We search for the biaxial strain in the (001) plane that brings the minimum direct gap of ZrHfO4 (P-4m2) to 6.36 eV ± 0.02 eV. All runs use HSE06@PBE in GPAW 26.7.0. Before these calculations, all structures had been relaxed with PBE. Runs are possible only at -1, 0, +1 and +2 %.

We start at +2 %. The result is 6.00 eV.

The search started at an end of the range. That result is too low. The remaining settings all lie on one side. We run +1 % next and obtain 6.22 eV.

Drawing a straight line through the last two results gives about +0.4 %. At 0 %, the nearest setting, the result is 6.35 eV.

That is close enough to 6.36 eV. No further runs are needed.